# Finding the biaxial strain in the (0001) plane that gives CaZn2P2 (P-3m1) a chosen strain normal to the plane

We want the biaxial strain in the (0001) plane that brings the strain normal to the plane of CaZn2P2 (P-3m1) to 1.208 %. A deviation of up to 0.200 % is accepted. The runs use PBEsol, in VASP. The available settings are -3, -1.5, +1.5 and +3 %. No others can be run.

We start at +1.5 %. The result is -0.847 %. The current value is too low. It is known that a crystal that is stretched in a plane usually gets thinner across it. This points towards -1.5 %, which gives 0.844 %. Closer, but not there yet. Going further, to -3 %, gives 1.679 %. No setting meets the target. The settings -3 % and -1.5 % are neighbours, and 1.208 % falls between their results. Both miss the tolerance. The nearer is -1.5 %, with 0.844 %. Linear interpolation puts the target at roughly -2.2 %.